Out of 10 crystals that contain arsenic, we want the one with a shear modulus of 30.3 GPa within 3.0 GPa. The shear modulus comes from PBE+D3 calculations in CP2K, done candidate by candidate. The following table collects the volume per atom of the candidates from earlier calculations.

```
candidate,volume per atom (Å³)
LaAs (zinc blende),39.119
BAs (zinc blende),13.784
Lu2BiAs (R-3m),25.981
LaAs (P6_3/mmc),35.609
AlGa2As2P (I-4m2),22.408
AlBSbAs (R3m),20.977
GaAs (zinc blende),23.503
AlInAsP (P3m1),24.518
Al3SbAsP (P3m1),24.313
Al5GaAsPN4 (P3),13.855
```

A useful guide for crystals that contain arsenic: in earlier results, a larger volume per atom mostly came with a lower shear modulus. We choose candidates with this in mind.

For BAs, the first candidate, the shear modulus is 127.5 GPa.

Too high. The next candidate is LaAs (P6_3/mmc), with a larger volume per atom of 35.609 Å³, and it gives 11.2 GPa.

That is too low, so next we take a crystal with a smaller volume per atom: Lu2BiAs, whose volume per atom is 25.981 Å³. It gives 43.2 GPa.

End of search, three runs in total. To reach 30.3 GPa, the crystal would need a volume per atom between 25.981 Å³ and 35.609 Å³, as both the results and the search rule indicate. None of the remaining untried candidates lies there. The closest value we obtained was 43.2 GPa, for Lu2BiAs.